Searching crystals that contain titanium for a chosen formation energy

Among 12 crystals that contain titanium, which has a formation energy of -2.7153 eV/atom? We accept a deviation of 0.1000 eV/atom. The formation energy comes from PBE calculations in the unnamed plane-wave code, one candidate at a time.

From earlier calculations, the candidates have these mean nearest-neighbour distances:

```
candidate                  mean nearest-neighbour distance (Å)
TiV3O8 (Immm)                                            1.923
La2ScTiO6 (I4/m)                                         2.117
Ti3Co3SiGe2 (P-62m)                                      2.448
HfTiSi (P6_3/mmc)                                        2.688
Ti3SnO8 (C222)                                           1.954
TiNb2Mn3P6 (P-31m)                                       2.390
LaTiO3 (cubic perovskite)                                2.141
HfTiNi2O6 (R3)                                           1.978
ZrTiTa2Si3Ge (Pm)                                        2.618
TiZnNiO4 (Imma)                                          1.985
CaTi2PbSO5 (Amm2)                                        2.030
TiTa (Cmmm)                                              2.843
```

Earlier results on crystals that contain titanium show mean nearest-neighbour distance and formation energy rising together in most cases. So a larger mean nearest-neighbour distance points to a higher formation energy.

First comes CaTi2PbSO5, with a result of -2.4548 eV/atom.

This lies above the target. We move to a smaller mean nearest-neighbour distance and pick Ti3SnO8 (1.954 Å). It gives -2.6562 eV/atom.

This is the crystal we looked for.